Finding the strain along [1-100] under uniaxial stress that gives HfTiN2 (P-6m2) a set volume per atom

At which strain along [1-100] under uniaxial stress does the volume per atom of HfTiN2 (P-6m2) come to 10.439 Å³, within 0.009 Å³? We find out with PBEsol in Quantum ESPRESSO 7.5. We restrict the search to the settings we can compute, which are -1, 0, +1 and +2 %.

The search starts at 0 %, with a result of 10.380 Å³.
Here stretching a crystal usually gives it more volume. Our result is too low, so +1 % is the sensible next step. It yields 10.442 Å³.
That is close enough to 10.439 Å³, and we stop here after two runs.
The runs bracket the target. Interpolation places exactly 10.439 Å³ near +0.95 %.